## Screening crystals of three elements for a given mean nearest-neighbour distance

The task is to find, among 9 crystals of three elements, one with a mean nearest-neighbour distance within 0.02 Å of 2.08 Å. Each candidate requires a separate PET-OMAD-S calculation in UPET.

The mean atomic mass of each candidate, known beforehand, is given in the table.

| candidate | mean atomic mass (u) |
|---|---|
| Sr3V2O7 (I4/mmm) | 40 |
| RbAg3Br4 (Pm-3m) | 91 |
| Ca2CdN2 (I4/mmm) | 44 |
| Hg6TeSe5 (R3) | 144 |
| Hf4SiC (Imma) | 126 |
| Ti2IN (P-6m2) | 59 |
| NiW2B2 (Immm) | 90 |
| Zn2SeS (I-42d) | 60 |
| MgZnSe2 (P3m1) | 62 |

For crystals of three elements, earlier results indicate that the mean nearest-neighbour distance is mostly larger where the mean atomic mass is higher. The search uses this as a guide.

1. Zn2SeS is calculated first. Its mean nearest-neighbour distance is 2.35 Å.
2. The result exceeds the target. The next candidate has a lower mean atomic mass: Sr3V2O7 (40 u), giving 2.07 Å.

With this result the crystal matches the target of 2.08 Å within the tolerance, and the search stops.